The task in this exercise is to find the biaxial strain in the (001) plane that brings the minimum direct gap of Ga5SbAs2P2 (Cm) to 0.400 eV, to within 0.007 eV, using PBEsol as implemented in VASP. Calculations are available only at the following settings: -1, 0, +1 and +2 %.

At 0 %, the first result is 0.500 eV. So far the value is above the target. A second point at −1 % gives 0.535 eV.

Next, a straight line through the two latest points suggests about +2.9 %. The nearest available choice, +2 %, yields 0.402 eV. That value lies close enough to the target of 0.400 eV, and the search stops after three runs.